To find the strain along [111] under uniaxial stress that brings the volume per atom of BaF2 (fluorite) to 20.72 Å³ (within 0.01 Å³), I ran a series of PET-OMat-S calculations with UPET 0.3.1. The settings available are -0.8, 0, +0.8 and +1.6 %. No other values can be run.

A first calculation at 0 % comes out at 20.66 Å³. At this point the result is too low. The physics helps here: stretching a crystal usually gives it more volume. So +1.6 % is the sensible next step, and it returns 20.80 Å³.

A straight line through the last two runs reaches the target at about +0.69 %. The nearest available setting is +0.8 %, which gives 20.73 Å³. That meets the target within the tolerance, and the search ends here.